To find the strain along [11-20] under uniaxial stress at which the volume per atom of TaS2 (R-3m) is 19.193 Å³, within 0.020 Å³, I ran a series of calculations with rev-vdW-DF2 in VASP 6.6.1. The settings open to us are -3, -2, -1 and 0 %, and no other values can be run.

The first run, at 0 %, gave 19.580 Å³. Since the value was too high and stretching a crystal usually gives it more volume, the sensible next step was -2 %. It gave 19.330 Å³. A straight line through the last two runs reaches the target at about -3.1 %, and the nearest setting available is -3 %, which gave 19.207 Å³. Since this lies within the tolerance, the search was complete after three runs.

For reference, the table below lists every run from above in the order it was done.

| strain (%) | volume per atom (Å³) |
|---|---|
| 0 | 19.580 |
| -2 | 19.330 |
| -3 | 19.207 |